Target: a pressure of -2.8 GPa within 0.8 GPa for P (fcc). Variable: volume per atom. Calculations: BLYP, VASP. Only the settings 14.76, 15.431, 17.444 and 18.114 Å³ are available for calculation.

Starting at 18.114 Å³: -4.4 GPa. The value so far is too low. Since a smaller volume means a higher pressure, the next setting is 17.444 Å³, on the side this indicates. It gives -2.3 GPa.

This is within the tolerance, and the search ends. For exactly -2.8 GPa, interpolation between runs points to about 17.604 Å³.